Target: a density of 5.01 g/cm³ for GaAs (zinc blende), within 0.01 g/cm³. The biaxial strain in the (001) plane is varied. Runs use MACE-MPA-0 in MACE. Runs are available only at -3, -1.5, 0, +1.5 and +3 %.

Run 1 at 0 % gives 5.08 g/cm³. So far the value is too high. The search moves to +3 % because stretching a crystal usually lowers its density. Result: 4.94 g/cm³. A straight line through the last two runs reaches the target at about +1.5 %. The nearest setting available is +1.5 %. It gives 5.01 g/cm³. This meets the target of 5.01 g/cm³. No further runs.